Finding the biaxial strain in the (100) plane that gives Sr2PtTeO6 (I4/m) a desired density

Using SevenNet with SevenNet-l3i5, we looked for the biaxial strain in the (100) plane at which Sr2PtTeO6 (I4/m) attains a density of 7.046 g/cm³, accepting results within 0.009 g/cm³. Runs are available at -1.5, -0.75, 0, +0.75 and +1.5 % and at no other settings.

The first run, at 0 %, gives 7.095 g/cm³.

The value so far is too high. Since stretching a crystal usually lowers its density, the next run moved to +1.5 %, which gave 7.005 g/cm³.

A straight line through the last two runs reaches the target at about +0.82 %. The nearest available setting is +0.75 %, which gives 7.049 g/cm³.

The result falls within the tolerance, so this setting is the one we keep.